**Finding the strain along [010] under uniaxial stress that gives HfO2 (P2_1/c) a chosen effective electron mass**

The aim is to find the strain along [010] under uniaxial stress at which HfO2 (P2_1/c) has an effective electron mass of 2.52 mₑ, within 0.07 mₑ. Each run is a vdW-DF-cx calculation in SIESTA 5.4.2. The structures come from an earlier relaxation with PBE. Runs can only be done at -3, -1.5, 0, +1.5 and +3 %.

Starting at 0 %, the calculation gives 1.41 mₑ. The value is too low. With only one run the direction is unknown, so the next run is at +1.5 %. It gives 1.24 mₑ. The value moved in the wrong direction. A run on the opposite side, at −3 %, gives 2.55 mₑ. This is within the tolerance. The search is complete.